**Looking for the right density among crystals that contain manganese**

Out of 14 crystals that contain manganese, which one comes to a density of 4.8 g/cm³, within 0.2 g/cm³? We check the candidates one after another with PBEsol in VASP.

What we already know is the mean atomic mass of each crystal:

```
candidate              mean atomic mass (u)
MnCoSn (P6_3/mmc)                     77.53
CsRbMnH6 (F-43m)                      31.04
MnFeNi9Pt (Amm2)                      69.51
Cs2NaMnF6 (Fm-3m)                     45.77
MnPdSb (half-Heusler)                 94.37
MnCoSb (I-4m2)                        78.54
Mn2SeS (C2/m)                         55.23
Mn3Fe3Pb2 (P-6m2)                     93.34
Mn2CoO4 (spinel)                      33.26
Ba2MnWO6 (Fm-3m)                      60.94
Mn3Zn4Fe (P4/mmm)                     60.27
MnS (rock salt)                       43.50
Sr3HfMn2O9 (P4/mmm)                   46.35
MnFeCo3Pd3 (P4mm)                     75.86
```

Earlier results for crystals that contain manganese offer a useful guide: those with a higher mean atomic mass mostly have a higher density as well.

The search begins with MnCoSn, giving 9.2 g/cm³. The result is above the target, so we turn to a crystal with a lower mean atomic mass, namely MnS (43.50 u), which gives 4.8 g/cm³. This crystal fits the target of 4.8 g/cm³, and the search ends here.